## Picking one of the crystals that contain selenium by its basal-plane phonon-limited electron mobility at 300 K

Out of 10 crystals that contain selenium, I wanted one whose basal-plane phonon-limited electron mobility at 300 K came to 1038.38 cm²/(V s) within 40.00 cm²/(V s). I ran r2SCAN calculations in VASP, one candidate after another. The mobility also draws on other calculations: HSE06 bands from VASP, and GGA electron–phonon couplings from Quantum ESPRESSO.

The effective electron mass of each candidate was already known from earlier calculations:

```
candidate	structure	electron mass (mₑ)
Zn2BeSeS2	P3m1	0.211
MgZnSe2	R3m	0.158
Ca3SeS2	P-3m1	0.415
SrCa2Se3	P-3m1	0.396
CdSe	wurtzite	0.097
MgZn2SeS2	I-4m2	0.197
Sr2SeS	P4/mmm	0.402
AlPSe4	I-4	0.661
AlCdSbSe	R3m	0.120
ZnAlAsSe	R3m	0.143
```

I relied on a trend seen in earlier results for crystals that contain selenium: a larger effective electron mass mostly came with a lower basal-plane phonon-limited electron mobility at 300 K.

1. First I calculated ZnAlAsSe. Its basal-plane phonon-limited electron mobility at 300 K was 988.95 cm²/(V s).
2. The result fell short, so the next pick was AlCdSbSe, which has a smaller effective electron mass (0.120 mₑ). That gave 1017.48 cm²/(V s).

Since that was close enough to 1038.38 cm²/(V s), this crystal was the one sought.